The question was at which pressure the minimum direct gap of SiGe (zinc blende) reaches 2.39 eV, within 0.01 eV. I answered it with LDA calculations in CP2K. The setup allows runs at 0, 0.5, 1, 1.5 and 2 GPa, but not at any other setting.

The first run, at 0 GPa, gave 2.13 eV. Because the starting run was at the edge of the settings and fell short, the candidates narrowed to one side. Running 0.5 GPa gave 2.20 eV. From a linear estimate through the last two runs, the target should be at about 1.86 GPa. At 2 GPa, the nearest available setting, the result was 2.39 eV. With that, the target of 2.39 eV is met within the tolerance, and the search is done.